For HfSe2 (CdI2 type), we look for the strain along [1-100] under uniaxial stress that gives a uniaxial stress of −0.9 GPa, accepting a deviation of 0.2 GPa. The runs are done with the unnamed plane-wave code at the rVV10 level. Each run must use one of the settings -1.6, -0.8, +0.8 and +1.6 %. Other settings are not available.

Run 1 is made at +0.8 %. Result: 0.8 GPa. Known from physics: more stretching needs more tensile stress. With the current value too high, the search moves to −1.6 % and obtains −1.7 GPa. Drawing a straight line through the last two results, we expect the target near −0.83 %. The closest setting we can use is −0.8 %. It gives −0.8 GPa. This lies within the tolerance around the target of −0.9 GPa, so the search ends after three runs.